The aim is to find the share of S replaced by P at which the lattice parameter a of Bi2S2O (P4/nmm) reaches 4.0095 Å, within 0.0005 Å. Calculations with rVV10 in the unnamed code answer this. The available runs cover the settings 0, 5, 12.5 and 25 %. No other setting can be run.

The search begins at 12.5 %, which gives 3.9957 Å. The result lies below the target. To find the direction, a second run follows at 0 %, giving 4.0094 Å. With this result, the target of 4.0095 Å is met within the tolerance. The search is complete.